**Density of Ru (hcp) as a function of biaxial strain in the (10-10) plane**

We determine, with GFN1-xTB in tblite, the biaxial strain in the (10-10) plane at which Ru (hcp) attains a density of 12.155 g/cm³ to within 0.030 g/cm³. The accessible settings are restricted to -2.4, -1.6, -0.8 and 0 %.

At 0 %, the result is 11.928 g/cm³.

The current value is too low, and stretching a crystal usually lowers its density. The search therefore moves to -0.8 %, with 12.067 g/cm³.

From a straight line through the last two points, the target lies near -1.31 %. The run at -1.6 %, closest to it, yields 12.206 g/cm³.

The search ends without a match. The target of 12.155 g/cm³ falls between the results for -1.6 % and -0.8 %, adjacent settings, yet neither is within tolerance. The nearest is -1.6 % (12.206 g/cm³). Interpolating linearly, the target would be reached at about -1.31 %.